The question for this part of the work was which of 12 crystals of space group P31m that contain phosphorus reaches a volume per atom of 25.11 Å³, within 0.50 Å³. We answered it with PET-MAD-S 1.6 calculations in UPET 0.3.1, one candidate after another.

For each candidate we already had the mean atomic mass, as shown in the following table.

```
candidate      mean atomic mass (u)
Al6As5P                       47.29
Ga6Sb3AsP2                    76.71
Al6P5N                        27.56
Al6Sb2As3P                    55.10
AlB5P5N                       20.83
Al3GaIn2P6                    47.18
Al6SbAs3P2                    47.53
AlB2Sb3P6                     49.98
Al3Tl3SbAs2P3                 88.22
Al6Sb3AsP2                    55.34
Al2Ga3InP3N3                  42.74
GaIn2B3P3N3                   38.89
```

Among crystals of space group P31m that contain phosphorus, a higher mean atomic mass has generally gone together with a larger volume per atom in earlier results, so the search was steered accordingly. We began with Al6P5N and obtained a volume per atom of 18.47 Å³. The result was too low. We therefore chose a candidate with a higher mean atomic mass, Al6Sb2As3P with 55.10 u, and obtained 24.57 Å³. Drawing a straight line through the two most recent results points to a mean atomic mass of roughly 57.54 u. Among the candidates left, Al6Sb3AsP2 lies closest, at 55.34 u, and its calculation returned 25.27 Å³. This is the crystal that was sought, so the search ended here after three runs.